Matching a target elastic constant C44 within crystals that contain arsenic

Goal: among 11 crystals that contain arsenic, find one whose elastic constant C44 is 32.8 GPa, allowing 0.9 GPa either way. We run LDA in the unnamed code for one candidate at a time. We start from the volume per atom of the candidates, which earlier calculations have already provided.

\begin{tabular}{lrr}
\hline
candidate & structure & volume per atom (Å³) \\
\hline
Al2AsP & R3m & 21.1 \\
AlAs & wurtzite & 22.3 \\
AlGa4In3As8 & R3m & 24.0 \\
CaBiAsO6 & P312 & 12.6 \\
In4As3P & P-43m & 26.7 \\
InAs & wurtzite & 27.3 \\
Ga2AsP & P3m1 & 20.8 \\
Al3AsP2 & P3m1 & 20.8 \\
GaAs & wurtzite & 22.0 \\
PtGeAs & half-Heusler & 18.0 \\
Al2AsP & P3m1 & 21.1 \\
\hline
\end{tabular}

For crystals that contain arsenic, earlier results suggest that the volume per atom and the elastic constant C44 tend to move in opposite directions: a larger volume per atom mostly means a lower elastic constant C44. That guides which candidate to try.

First up is GaAs, with an elastic constant C44 of 36.5 GPa. That is too high. The next candidate, AlGa4In3As8, has a larger volume per atom (24.0 Å³) and gives 30.9 GPa. From the last two results, a straight line suggests a volume per atom of about 23.3 Å³. Among the remaining crystals, AlAs with 22.3 Å³ is closest. It gives 32.3 GPa. So this crystal matches within the tolerance, and the search stops here.